The task is to find a crystal with a density of 2.65 g/cm³ among 13 crystals that contain phosphorus. A result within 0.10 g/cm³ counts. We run PBE in the unnamed plane-wave code, one candidate at a time. The table below lists the mean atomic mass of each candidate. These values are already known.

\begin{tabular}{lr}
\hline
candidate & mean atomic mass (u) \\
\hline
Ga3InAsP (P6mm) & 72 \\
Ca2P3 (P4/mbm) & 35 \\
GaP (Cm) & 50 \\
BiP2 (R-3m) & 90 \\
GaP (P4/nmm) & 50 \\
Zn2P (I4/mmm) & 54 \\
SbP (rock salt) & 76 \\
Al5P2 (C2/m) & 28 \\
PC2 (C2/m) & 18 \\
Al5P2 (C2/c) & 28 \\
CdP3 (P6\_3/mmc) & 51 \\
AsP (rock salt) & 53 \\
Zn3AuP (Pm-3m) & 85 \\
\hline
\end{tabular}

We can use a trend seen in crystals that contain phosphorus. Those with a higher mean atomic mass mostly have a higher density.

First up: AsP. We get a density of 4.98 g/cm³.

Above the target, so the next candidate should have a lower mean atomic mass. PC2, at 18 u, gives 2.40 g/cm³.

To bring the value up, the next candidate has a higher mean atomic mass: Al5P2 (C2/m) (28 u). The result is 2.53 g/cm³.

Fit a straight line to the last two points. The target falls at a mean atomic mass of roughly 37 u. We pick Ca2P3 (35 u), the nearest one left. We get 2.63 g/cm³.

This crystal meets the target, 2.65 g/cm³, and we stop after four runs.